The task is to find the thickness of a film with (11-20) faces at which TaMoCN (P-6m2) has a work function of 3.64 eV, within 0.03 eV. I use PBE in SIESTA for the calculations. Before these calculations, I relaxed the crystal structures with a different method, PBEsol. Keep in mind that the calculations cover just 5.4, 7.2, 9 and 10.8 Å. Values in between were not computed.

My first run, at 7.2 Å, gives 3.41 eV. This is too low, and one run does not tell me which way to go. So I make a second run at 10.8 Å, which gives 3.05 eV.

The last step went the wrong way, so I try 5.4 Å, on the other side. This gives 3.66 eV. That is within the tolerance, which ends the search.